# Tuning the formation energy of Ge2N2O (Cmc2_1) by share of Ge replaced by Si

At which share of Ge replaced by Si does Ge2N2O (Cmc2_1) have a formation energy of -1.4549 eV/atom? Tolerance 0.0600 eV/atom. Runs use r2SCAN in VASP 6.6.1. Settings are limited to 25, 50, 75 and 100 %. Other values cannot be run.

Run 1, at 75 %, gives -1.5779 eV/atom.

Too low. Probe at 50 % to find the direction. It gives -1.2821 eV/atom.

50 % and 75 % are neighbours, and the target of -1.4549 eV/atom falls between their results. Neither is close enough. The search ends without a match. Best is 75 %, at -1.5779 eV/atom. Linear interpolation gives about 65 % for the target.